### Picking one of the crystals of space group P4/mmm by its maximum zone-centre phonon frequency without LO shift

The question was which of 12 crystals of space group P4/mmm had a maximum zone-centre phonon frequency without LO shift of 861.44 cm⁻¹, within 10.00 cm⁻¹. We calculated the maximum zone-centre phonon frequency without LO shift one candidate at a time, with PET-MAD-S 1.6 in UPET 0.3.1.

Earlier work had computed the bulk modulus for all candidates. The values follow.

| candidate | bulk modulus (GPa) |
|---|---|
| CrWO6 | 222.46 |
| InBiN2 | 151.49 |
| MgHgS2 | 74.76 |
| Cs2LiAlI6 | 14.09 |
| HgSnTeS | 50.63 |
| GeSnTeS | 51.79 |
| Al2CuIr | 154.45 |
| GaInSe2 | 54.08 |
| Tl2IBr | 20.18 |
| Rb2AgBiCl6 | 24.48 |
| CsRbCl2 | 18.05 |
| TiTaAl2 | 127.78 |

The choice followed earlier results for crystals of space group P4/mmm. In these, the maximum zone-centre phonon frequency without LO shift was mostly higher where the bulk modulus was higher.

A first calculation on InBiN2 gave a maximum zone-centre phonon frequency without LO shift of 233.01 cm⁻¹. The value fell short, so we moved to a higher bulk modulus. CrWO6, at 222.46 GPa, gave 854.87 cm⁻¹. With 854.87 cm⁻¹, CrWO6 was close enough to 861.44 cm⁻¹. The search used two runs.